To find the biaxial strain in the (0001) plane at which In4Sb2AsP (R3m) has a volume per atom of 30.43 Å³ (within 0.03 Å³), I ran a series of PET-MAD-S 1.6 calculations in UPET 0.3.1. The available settings are limited to -1.5, -1, -0.5 and 0 %, so the answer has to be taken from among these.

At 0 %, the calculation gives 30.85 Å³.

At this point the result is too high. It is known that stretching a crystal usually gives it more volume, so the search moves to -1 %. This gives 30.41 Å³.

This lies within the tolerance, so the search ends here.

An interpolation between the runs places 30.43 Å³ itself near -0.955 %.